# Looking through crystals of four elements for a given effective electron mass

This entry searches 13 crystals of four elements for one with an effective electron mass of 0.132 mₑ, allowing 0.030 mₑ. I calculate candidates in turn with AM05, using SIESTA. Before these calculations, all structures were relaxed with r2SCAN. Below, the candidates are listed with their band gap, taken from earlier calculations.

| candidate | structure | band gap (eV) |
|---|---|---|
| HfTi2SiC4 | P3m1 | 0.669 |
| SrTiBi2O6 | R32 | 0.822 |
| Lu2YSc3O9 | P3m1 | 3.333 |
| Ba2SrTi3O9 | Cmmm | 1.722 |
| AlGaIn3P5 | Imm2 | 1.241 |
| Ba3CaTa2O9 | P6_3/mmc | 3.562 |
| GaIn2AsP2 | Cc | 0.633 |
| ZrSi2GeO8 | P3m1 | 4.601 |
| Ti2Pt2SiGe | R3m | 0.865 |
| Al4GaAsP4 | R3m | 1.358 |
| GaIn5As2P4 | P1 | 0.463 |
| YScInN3 | Imm2 | 1.084 |
| Zn2Cd3Se2S3 | R3m | 0.893 |

Earlier results for crystals of four elements show that those with a larger band gap mostly have a larger effective electron mass. This guides the choice of the next candidate. The calculation for YScInN3, the first candidate, gives 0.380 mₑ. The result is above the target. I turn to a crystal with a smaller band gap, GaIn5As2P4 (0.463 eV), which gives 0.037 mₑ. A straight line through the last two results puts the target at a band gap of about 0.635 eV. Of those left, GaIn2AsP2 comes nearest (0.633 eV). It gives 0.047 mₑ. Too low, so I pick Zn2Cd3Se2S3, whose band gap is larger at 0.893 eV. Its result is 0.111 mₑ. So this is the crystal that fits the target of 0.132 mₑ. The search ends after four runs.